Among 10 elemental crystals, which one comes to a minimum optical phonon frequency of 106 cm⁻¹, within 3 cm⁻¹? To find out, optB88-vdW calculations are run in SIESTA, one crystal at a time.

For each candidate, the volume per atom is already available from earlier work. The table lists them.

| candidate | structure | volume per atom (Å³) |
|---|---|---|
| Zn | hcp | 14.050 |
| Te | P3_221 | 35.500 |
| Sn | P6_3/mmc | 37.246 |
| Al | hcp | 17.200 |
| Cu | hcp | 11.816 |
| Ir | hcp | 14.759 |
| Si | P6_3/mmc | 20.997 |
| Mg | hcp | 22.598 |
| Fe | hcp | 10.150 |
| Ag | hcp | 17.872 |

To choose among the candidates, we use what earlier results show for elemental crystals: a larger volume per atom mostly comes with a lower minimum optical phonon frequency.

We start with Zn. Its minimum optical phonon frequency comes out as 123 cm⁻¹. Since the value lies above the target, we take Al, whose volume per atom is larger at 17.200 Å³. Its result is 114 cm⁻¹. The linear estimate from the last two results is a volume per atom of about 20.000 Å³. The closest remaining candidate is Si (20.997 Å³). It gives 105 cm⁻¹. Since this lies within the tolerance, the search ends with this crystal.